## Setting the volume per atom of TiPtGe (half-Heusler) by way of the strain along [111] under uniaxial stress

We look for the strain along [111] under uniaxial stress that brings the volume per atom of TiPtGe (half-Heusler) to 17.22 Å³ (tolerance 0.01 Å³), calculating with PET-MAD-S 1.6+D3(BJ) in UPET 0.3.1. Only a fixed set of settings can be run here: -1, 0, +1 and +2 %.

We start at 0 % and get 17.29 Å³. So far the result is too high. We know that stretching a crystal usually gives it more volume. That points to −1 %, which gives 17.22 Å³. That is within the tolerance, so the search stops here.